# Searching among crystals that contain zinc for a crystal with a prescribed minimum direct gap

In this protocol the minimum direct gap of 13 crystals that contain zinc is calculated one crystal after the other with PBE in VASP until one of them reaches 0.629 eV within 0.090 eV. The starting point is the formation energy of the candidates, taken from earlier calculations and given in the following table.

```
candidate,formation energy (eV/atom)
MgZn2GeO4 (P3m1),-1.535
ZnCd5S6 (Cm),-0.655
ZnGa4CdO8 (F-43m),-1.689
Ca2ZnO3 (Immm),-2.370
Zn6CdO7 (C2/m),-1.227
Zn2BeCdTe2Se2 (Cmm2),-0.515
Zn3HgSe2S2 (Cm),-0.567
Cs2Zn3SeN2 (P6/mmm),-0.162
Mg3Zn5O8 (Pm),-1.880
MgZnSi2O6 (Pmc2_1),-2.312
Mg3Zn2CdTe6 (Pm),-0.653
Mg2ZnCdO4 (Amm2),-1.897
Zn2BeSeS2 (P3m1),-0.774
```

Earlier results for crystals that contain zinc show that those with a higher formation energy mostly have a smaller minimum direct gap, and this guides the choice of the next candidate.

1. For Mg2ZnCdO4, with which the search opens, the result is 1.538 eV.
2. Since the result lies above the target, we turn to a crystal with a higher formation energy, namely MgZn2GeO4 at -1.535 eV/atom. It gives 1.357 eV.
3. Because the last result is too high, we move to Zn6CdO7, whose formation energy of -1.227 eV/atom is higher. The calculation yields 0.589 eV.

With this value inside the tolerance, the crystal sought has been found, and the search ends after three runs.